Screening crystals of space group P3m1 that contain sulfur for a target band gap

This search covers 14 crystals of space group P3m1 that contain sulfur. The target is a band gap of 0.424 eV, within 0.050 eV. WC calculations in GPAW are run for one candidate at a time. Before these calculations, all structures had been relaxed with r2SCAN.

Each candidate's mean atomic mass is already known. The table below shows these values.

| candidate | mean atomic mass (u) |
|---|---|
| AgGaS2 | 60 |
| Zn2CdSeS2 | 64 |
| Cu2TeS | 72 |
| ScCuS2 | 43 |
| Cd6TeSe3S2 | 92 |
| MgCdTeS | 74 |
| Ge3TeSeS | 76 |
| MgZnSeS | 50 |
| Cd2TeS | 96 |
| Mg2TeS | 52 |
| Zn6TeSe3S2 | 68 |
| Zn3TeSeS | 72 |
| Mg3CdTeS3 | 51 |
| ZnHgSeS | 94 |

Earlier results indicate a rule for crystals of space group P3m1 that contain sulfur. Those with a higher mean atomic mass mostly show a smaller band gap. The search relies on this rule.

Candidate one is Cd6TeSe3S2. Its calculated band gap is 0.000 eV. This is too low. A crystal with a lower mean atomic mass is next: Ge3TeSeS, with 76 u. It gives 0.442 eV. This crystal fulfils the target of 0.424 eV. The search is complete.